Among crystals of space group P-6m2 that contain germanium, a crystal with the wanted density

Among 12 crystals of space group P-6m2 that contain germanium, we look for one whose density comes to 17.0 g/cm³, with a tolerance of 0.4 g/cm³. We compute the density candidate by candidate, using PBEsol in GPAW 26.7.0.

Each candidate comes with a known mean atomic mass, listed in the table below.

```
candidate,mean atomic mass (u)
VRuGe,75
Pd4SiGe,88
Pt4SiGe,147
La2AgPtGe2,121
TiNiPd2Ge2,77
NiPd2PtGe2,102
VPt4Ge,151
Fe3Ge2,63
Ni4SiGe,56
Ge3C,57
Li2CdGe,50
Co3Ge2,64
```

For crystals of space group P-6m2 that contain germanium, earlier results link a higher mean atomic mass to a higher density in most cases, and this guides the choice.

The first candidate is TiNiPd2Ge2, and its density is 9.1 g/cm³. This is below the target, so we pick a crystal with a higher mean atomic mass next: VPt4Ge, with a mean atomic mass of 151 u. It gives 16.8 g/cm³. The result falls within the tolerance, so this is the crystal the search is after.